This section searches for the biaxial strain in the (001) plane that brings the minimum direct gap of Ge2SnN4 (Imma) to 0.588 eV, within 0.030 eV. All runs use LDA in CP2K 2026.2. Before these calculations, we relax the crystal structures with PBEsol. Our runs are limited to the settings -2, -1, 0, +1 and +2 %.

We start at 0 % and obtain 0.856 eV. The value lies above the target. Since a single run does not tell us the direction, we try +2 % next and obtain 0.570 eV. Since the value is within the tolerance, the search ends.